My target is a density of 5.535 g/cm³ for GaInAs2 (R3m), with a tolerance of 0.006 g/cm³. I vary the biaxial strain in the (0001) plane and calculate each setting with PBEsol in VASP. Runs are possible only at -1.5, -1, -0.5 and 0 %, so the answer has to come from these settings.

At 0 % I get 5.454 g/cm³.

The value so far was too low. Since stretching a crystal usually lowers its density, I moved to -1 %, on the side this points to, and obtained 5.534 g/cm³. That is close enough to the target of 5.535 g/cm³, and the search ends here.